### Crystals that contain vanadium screened for formation energy

I used PBEsol in ABINIT to find which of 12 crystals that contain vanadium reaches a formation energy of -2.09 eV/atom. The tolerance was 0.10 eV/atom, and each run covered one candidate. Each candidate's mean nearest-neighbour distance is known from earlier calculations, as follows:

```
candidate,mean nearest-neighbour distance (Å)
TaV2 (cubic Laves),2.6367
VN (rock salt),2.0367
VMo3 (Fm-3m),2.6736
VN (zinc blende),1.8981
V5Mo3 (P4/mmm),2.6092
TaVIn2O8 (Amm2),1.8256
LuVO4 (I4_1/amd),1.7927
YVO4 (I4_1/amd),1.8026
Ti2VC2N (P-3m1),2.0936
VBeFe2 (Heusler),2.3524
VP (NiAs type),2.3690
TaVAl6 (P4/mmm),2.6775
```

Earlier results tell us something about crystals that contain vanadium. When the mean nearest-neighbour distance is larger, the formation energy is mostly higher too. I relied on that.

1. I started with LuVO4, which gives -3.06 eV/atom.
2. That is too low. So the next candidate has a larger mean nearest-neighbour distance: Ti2VC2N, at 2.0936 Å. It gives -1.19 eV/atom.
3. Joining the last two results with a straight line, the target falls at a mean nearest-neighbour distance of about 1.9488 Å. Of the remaining crystals, VN (zinc blende) is closest, at 1.8981 Å. It gives -1.01 eV/atom.
4. The rule of thumb doesn't hold for VN (zinc blende). Its result moved away from the target, so mean nearest-neighbour distance is not the whole story. Since the value is too high, I pick YVO4, whose mean nearest-neighbour distance is smaller at 1.8026 Å. Result: -3.11 eV/atom.
5. A straight line through the last two points suggests a mean nearest-neighbour distance of about 1.8490 Å. So I took TaVIn2O8, at 1.8256 Å, the closest remaining match. That gives -2.16 eV/atom.

So this is the crystal that meets -2.09 eV/atom.